Task: find the pressure at which the density of CsKGe2Cl6 (P4/mmm) reaches 3.7 g/cm³, within 0.1 g/cm³. Calculations with PBEsol in GPAW. Runs are available only at 0, 1.5, 3 and 6 GPa.

Run 1, at 0 GPa: 3.2 g/cm³. Because pressure raises the density, a value that is too low calls for a step toward 3 GPa. Run at 3 GPa: 3.5 g/cm³.

Estimate by straight line: 5.0 GPa. Next run at 6 GPa: 3.7 g/cm³. The result is close enough to 3.7 g/cm³. Search ends.